### Searching among crystals that contain samarium for a chosen maximum atomic spin moment

The task is to pick, from 10 crystals that contain samarium, a crystal with a maximum atomic spin moment of 5.451 μB within 0.004 μB. We calculate the maximum atomic spin moment with PBE in VASP, one candidate at a time. We begin from the density of states near the Fermi level of each candidate, known from earlier calculations and shown in the table below.

| candidate | structure | DOS within 0.2 eV of the Fermi level (states/eV per atom) |
|---|---|---|
| SmGa3Cu | I-4m2 | 1.797 |
| SmYCuO4 | I4mm | 0.761 |
| SmZn2Pd2 | I4/mmm | 2.532 |
| SmO | rock salt | 3.366 |
| SmGa3Au | I-4m2 | 1.786 |
| SmFe2Sb2 | I4/mmm | 2.015 |
| SmGa3Pt | I-4m2 | 1.869 |
| SmGa2Pd2 | I4/mmm | 1.990 |
| SmGa3Ag | I-4m2 | 1.807 |
| SmAlGe | I4_1md | 2.738 |

For crystals that contain samarium, a higher density of states near the Fermi level mostly goes with a larger maximum atomic spin moment, as earlier results show. We use this to choose among the candidates. The search opens with SmZn2Pd2, whose maximum atomic spin moment is 5.500 μB. The result is too high. Following the rule of thumb, we pick SmFe2Sb2, which has a lower density of states near the Fermi level of 2.015 states/eV per atom, and obtain 5.529 μB. Here the rule of thumb fails: SmFe2Sb2 lies further from the target, which shows that the density of states near the Fermi level is not the only factor. Being above the target, this points to a lower density of states near the Fermi level, so we try SmGa3Cu at 1.797 states/eV per atom. It yields 5.420 μB. A straight line through the last two results puts the target at a density of states near the Fermi level of about 1.859 states/eV per atom. Of the remaining candidates, SmGa3Pt comes nearest with 1.869 states/eV per atom, and it gives 5.416 μB. Against expectation, SmGa3Pt moved away from the target, a reminder that the density of states near the Fermi level is only a rough guide. Since the result is too low, we move to SmGa2Pd2, whose density of states near the Fermi level of 1.990 states/eV per atom is higher. Its result is 5.449 μB. This is the crystal that was sought, so the search ends here.